# Screening crystals that contain boron by band gap

This page tracks a search among 14 crystals that contain boron. The goal is a band gap of 1.911 eV, give or take 0.200 eV. Candidates are calculated one by one with LDA in GPAW. All calculations start from structures relaxed with r2SCAN. The mean atomic mass is already known for every candidate. It is listed below.

```json
[
  {"candidate": "GaB2As3 (P3m1)", "mean atomic mass (u)": 52.68},
  {"candidate": "Sc3AlB2N6 (Cm)", "mean atomic mass (u)": 22.29},
  {"candidate": "B6Sb5P (P31m)", "mean atomic mass (u)": 58.72},
  {"candidate": "VMnAlB2 (C2/m)", "mean atomic mass (u)": 30.90},
  {"candidate": "GaIn4BN6 (P3)", "mean atomic mass (u)": 51.99},
  {"candidate": "Al3BAs2P2 (Pm)", "mean atomic mass (u)": 37.94},
  {"candidate": "RhB (NiAs type)", "mean atomic mass (u)": 56.86},
  {"candidate": "InBSbAs (Pm)", "mean atomic mass (u)": 80.58},
  {"candidate": "Al2GaB3N6 (P31m)", "mean atomic mass (u)": 20.01},
  {"candidate": "Ga7BN8 (Pm)", "mean atomic mass (u)": 38.18},
  {"candidate": "Ga7BAs8 (Pm)", "mean atomic mass (u)": 68.64},
  {"candidate": "LuBO3 (R-3c)", "mean atomic mass (u)": 46.76},
  {"candidate": "Y2AlBN4 (Cm)", "mean atomic mass (u)": 33.95},
  {"candidate": "InB5Sb4As2 (P3m1)", "mean atomic mass (u)": 67.15}
]
```

The choice is guided by earlier results for crystals that contain boron. They show that a higher mean atomic mass mostly comes with a smaller band gap.

For GaB2As3, the first candidate, we get 0.154 eV.

This is too low. So we pick a crystal with a lower mean atomic mass: Y2AlBN4, at 33.95 u. It gives 1.833 eV.

This crystal meets the target of 1.911 eV within the tolerance. We stop here, after two runs.